Finding the biaxial strain in its plane that gives Al2SeS (single layer) a chosen ionisation energy

At which biaxial strain in its plane does the ionisation energy of Al2SeS (single layer) reach 5.898 eV, within 0.010 eV? We answer this with PBE calculations in VASP 6.6.1. Our calculations admit no settings other than -1, 0, +1 and +2 %.

The first run, at 0 %, gives 5.974 eV. This value is too high, and one run does not tell us which way to go, so we add a second run at +1 %. It gives 5.926 eV.

A linear estimate from the last two runs places the target near +1.6 %. We run at +2 %, the closest available setting, and obtain 5.878 eV. Between the neighbouring settings +1 % and +2 % the result passes the target of 5.898 eV, but neither of them lands within the tolerance. The nearest result belongs to +2 % and equals 5.878 eV. A straight line through both results meets the target at roughly +1.6 %.

The runs discussed so far are summarised in the following table, in chronological order.

| strain (%) | ionisation energy (eV) |
|---|---|
| 0 | 5.974 |
| 1 | 5.926 |
| 2 | 5.878 |